### Effective electron mass of SiS2 (I-42d) as a function of pressure

Calculations with HSE06 in the unnamed code are used to determine the pressure at which SiS2 (I-42d) has an effective electron mass of 0.40 mₑ, within 0.01 mₑ. Because the runs were restricted to 0, 1.5, 3 and 6 GPa, intermediate settings are not considered here.

For the first run, at 0 GPa, the value obtained is 0.51 mₑ. Because the opening run at the extreme end of the range already produced a value above the target, the search could move in one direction only. At 3 GPa the result was 0.44 mₑ. A straight line through the last two runs reaches the target at about 4.7 GPa. The nearest available setting is 6 GPa, which gives 0.39 mₑ. With this value inside the tolerance, no further runs are needed.

In order of execution, the runs are summarized in the table below.

| pressure (GPa) | electron mass (mₑ) |
|---|---|
| 0 | 0.51 |
| 3 | 0.44 |
| 6 | 0.39 |